For Ni2PdPtGe4 (Pm), the biaxial strain in the (001) plane giving an in-plane stress of -4.748 GPa within 0.400 GPa is sought by calculation (r2SCAN, VASP 6.6.1). Available settings for the runs: -2, -1, +1 and +2 %. No other values can be run.

At +2 % the first run gives 4.043 GPa. The value is too high. More stretching needs more tensile stress, so the search moves to -1 %, which gives -2.365 GPa. The last two runs, joined by a straight line, put the target near -2.1 %. At -2 %, the nearest setting, the result is -4.871 GPa. That meets the target -4.748 GPa within tolerance. Search stopped after three runs.